**Finding a given Fermi velocity among crystals that contain sulfur**

We look for a Fermi velocity of 6.85 ×10⁵ m/s, within 0.20 ×10⁵ m/s, among 10 crystals that contain sulfur. Each candidate gets its own AM05 calculation in SIESTA.

The table lists the mean atomic mass of each candidate, which is already known:

```
candidate        mean atomic mass (u)
SnS (WC type)                      75
Cu2SeS (P-6m2)                     60
LaS (rock salt)                    85
In2TeS (P4/mmm)                    97
LiInS (P4/mmm)                     51
CdCuS2 (P3m1)                      60
YS (rock salt)                     60
TiS (WC type)                      40
CuBiS2 (R3m)                       84
MnZnSeS (R3m)                      58
```

We rely on a trend seen in crystals that contain sulfur. There, the Fermi velocity is mostly higher when the mean atomic mass is higher. The trend applies only to crystals that contain sulfur.

First comes Cu2SeS. The calculated Fermi velocity is 4.66 ×10⁵ m/s. Since the result is too low, the next choice is SnS, with a higher mean atomic mass of 75 u. The calculation gives 6.87 ×10⁵ m/s. This is within the tolerance. The search is complete.